Selecting one of the crystals that contain sulfur by its effective electron mass

Aim: to find which of 8 crystals that contain sulfur has an effective electron mass of 1.708 mₑ, within 0.020 mₑ. The effective electron mass is calculated with PBEsol in ABINIT, one candidate at a time. No relaxation was performed at this stage. The structures had already been relaxed with PBE. The minimum direct gap of each candidate is known from earlier calculations and is listed below.

```
candidate  structure  minimum direct gap (eV)
Zn4CdS5        I-4m2                    1.536
ZrSO          P4/nmm                    0.691
Li4ZrS3O      Cmc2_1                    2.596
Rb2PtS2         Immm                    1.706
ZnPb2Se2S      I-4m2                    0.938
Mg2ZnSe2S      I-4m2                    1.915
ZnCd2Se2S      I-4m2                    0.634
Zn2SeS         P-4m2                    1.344
```

Earlier work on crystals that contain sulfur shows that a larger minimum direct gap is mostly found together with a larger effective electron mass, and this is used to direct the search. The first candidate is ZnCd2Se2S, and its effective electron mass comes out at 0.070 mₑ. Below target. Next: Mg2ZnSe2S, larger minimum direct gap (1.915 eV). Result: 0.170 mₑ. Since the value lies below the target, Li4ZrS3O is chosen for its larger minimum direct gap of 2.596 eV. Its result is 1.720 mₑ. The result matches the target of 1.708 mₑ, so this crystal is the one looked for, found after three runs.